**A crystal with the chosen electron affinity among films that contain tellurium**

The question is which of 12 films that contain tellurium has an electron affinity of 3.928 eV, within 0.080 eV. The electron affinity is calculated for one candidate at a time with PBEsol in Quantum ESPRESSO. The following table shows the band gap of the candidates, as obtained in earlier calculations.

```
candidate          crystal structure                     film  band gap (eV)
BaLiTeF(100)                  P4/nmm                    8.9 Å          2.026
MgZnCdTe3(10-10)              P6_3mc                    3.9 Å          2.016
RbAuTe(001)                     Pmma                   21.6 Å          0.826
GeSn2Te2Se(11-20)               P3m1                    4.3 Å          0.763
MnZnCdTe3(010)                  Imm2                    6.6 Å          0.208
SnPb2Te2Se(11-20)              P-3m1                    4.4 Å          0.990
BaTe(110)                          –  10 Å, Ba at the surface          1.476
MgZnHgTe3(11-20)                P3m1                    6.7 Å          1.496
Pb4TeSe3(100)                   C2/m                   21.4 Å          0.483
MgHg2Te2S(100)                  Imm2                    8.9 Å          0.585
Zn3Hg2Te5(100)                 I-4m2                    6.6 Å          0.959
ZnTe(110)                zinc blende                   17.1 Å          1.559
```

Among films that contain tellurium, the band gap and the electron affinity have mostly moved in opposite directions in earlier results: where the band gap is larger, the electron affinity is usually smaller. The search uses this as a guide.

BaTe(110) is calculated first and gives 2.579 eV.

Below target. The next choice is MgHg2Te2S(100), with a smaller band gap of 0.585 eV, giving 4.694 eV.

The last two results, on a straight line, call for a band gap near 0.908 eV. Zn3Hg2Te5(100) comes closest with 0.959 eV and gives 3.948 eV.

The search is complete after three runs, since this crystal is the one that was looked for.